The thickness of a film with (100) faces at which NaZnSb (P4/nmm) reaches a target mean nearest-neighbour distance

At which thickness of a film with (100) faces does the mean nearest-neighbour distance of NaZnSb (P4/nmm) come to 2.8110 Å, within 0.0030 Å? I answered this with calculations using WC in SIESTA. Only 4.4, 6.6, 8.8 and 11 Å can be used as settings.

The first run, at 8.8 Å, gives 2.8172 Å.

Because the result is too high and a single point gives no direction, the next run was at 6.6 Å. It yields 2.8103 Å.

This falls within the tolerance, which ends the search after two runs.